Search among crystals of space group P-6m2 for a given maximum zone-centre phonon frequency without LO shift

Among 10 crystals of space group P-6m2, a crystal with a maximum zone-centre phonon frequency without LO shift of 643 cm⁻¹ ± 10 cm⁻¹ is sought. Candidates are calculated one by one with PET-OMAD-S in UPET 0.3.1.

Table: mean nearest-neighbour distance of the candidates, from earlier calculations.

| candidate | mean nearest-neighbour distance (Å) |
|---|---|
| AuBiS2 | 2.393 |
| Zn3TlAs2P | 2.485 |
| TaWMoN3 | 2.172 |
| Zn3InAs2P | 2.470 |
| Ta6AlSnC4 | 2.301 |
| TiMo3N4 | 2.125 |
| WMo3N4 | 2.141 |
| Nb4PC2S | 2.292 |
| Zn3GaAs2P | 2.445 |
| ZnCu6Ge | 2.555 |

The selection uses a trend seen in earlier results for crystals of space group P-6m2: a larger mean nearest-neighbour distance mostly comes with a lower maximum zone-centre phonon frequency without LO shift. The first candidate is AuBiS2. Its maximum zone-centre phonon frequency without LO shift comes out as 405 cm⁻¹. Below target, so the next choice is WMo3N4, with a smaller mean nearest-neighbour distance of 2.141 Å. It yields 639 cm⁻¹. This is within the tolerance of the target, so this crystal is the one sought.